The task is to find the isotropic strain at which Ag2O (Pn-3m) has a shortest interatomic distance of 2.003 Å, to within 0.003 Å. The calculations use PBEsol in the unnamed plane-wave code. Only the following settings are available for runs: -3, -2.4, -1.8, -0.6 and 0 %.

The run at 0 % comes first and gives 2.038 Å. Here stretching the lattice lengthens the bonds. With the value so far too high, that places the next run at −0.6 %, and the result there is 2.026 Å.

The linear estimate from the last two runs is about −1.75 %. The nearest setting we can use is −1.8 %, and it yields 2.001 Å. That is within the tolerance, and the search is complete.

The following table gathers each run mentioned above, arranged in the order in which it was made.

```
strain (%)	shortest distance (Å)
0	2.038
-0.6	2.026
-1.8	2.001
```